At which share of S replaced by Se does the mean nearest-neighbour distance of HfPtTe2S2 (single layer) reach 2.6161 Å, within 0.0030 Å? I answer this with PBE calculations in VASP 6.6.1. Only the following settings can be used for a run: 0, 25, 50, 75 and 100 %.

I start at 50 %, which gives 2.5852 Å. Too low so far. I need a second point to see the direction, and the run at 100 % gives 2.6159 Å. With that, the target is met and no further runs are needed.